## Which of the crystals with the wurtzite structure has the wanted band gap

The task is to find, among 11 crystals with the wurtzite structure, one with a band gap of 4.29 eV, to within 0.30 eV. Each candidate is calculated separately with r2SCAN in Quantum ESPRESSO. Before these calculations, the structures had been relaxed with another method, PBEsol.

The table below lists each candidate with its mean atomic mass, which is known in advance.

| candidate | mean atomic mass (u) |
|---|---|
| BN | 12.4 |
| CuO | 39.8 |
| BeO | 12.5 |
| MgO | 20.2 |
| NbN | 53.5 |
| MoN | 55.0 |
| ZnO | 40.7 |
| HgO | 108.3 |
| LiCl | 21.2 |
| MnS | 43.5 |
| LiF | 13.0 |

For crystals with the wurtzite structure, previous results suggest a simple guide: where the mean atomic mass is higher, the band gap is mostly smaller. The candidates are picked with this in mind.

The first calculation, for ZnO, gives a band gap of 1.27 eV.

That is too low, so the next candidate has a lower mean atomic mass: MgO, with 20.2 u. It gives 4.09 eV.

This crystal is the one that was looked for, so the search ends here.